### Finding the thickness of a film with (100) faces that gives TiAg (P4/nmm) a chosen density of states near the Fermi level

PBEsol calculations in GPAW 26.7.0 are used to find the thickness of a film with (100) faces at which the density of states near the Fermi level of TiAg (P4/nmm) equals 1.408 states/eV per atom to within 0.030 states/eV per atom. Runs are available at 4.3, 5.7, 7.2 and 8.6 Å and at no other settings.

A first calculation at 5.7 Å returns 1.102 states/eV per atom.

This is too low. With a single run we cannot tell which direction to move, so a second run is made at 8.6 Å. It gives 0.852 states/eV per atom.

Since the last step took us away from the target, the next setting is 4.3 Å, on the other side. It gives 1.398 states/eV per atom.

With this result inside the tolerance, we stop after three runs.